# The lattice parameter a of BiSbTe3 (P3m1) as a function of pressure, with a search for a target value

Here I determine, with PBEsol+D3 calculations in SIESTA 5.4.2, the pressure at which BiSbTe3 (P3m1) has a lattice parameter a of 4.3400 Å within 0.0020 Å. I can give results for 0, 0.5, 1 and 2 GPa only, since these are the settings at which runs are possible.

At 2 GPa, the first result is 4.3040 Å. The value so far is too low. Since pressure usually shortens the lattice parameters, I moved to 0.5 GPa, which gave 4.3410 Å. With this, the search is done. The result is within the tolerance, and it took two runs.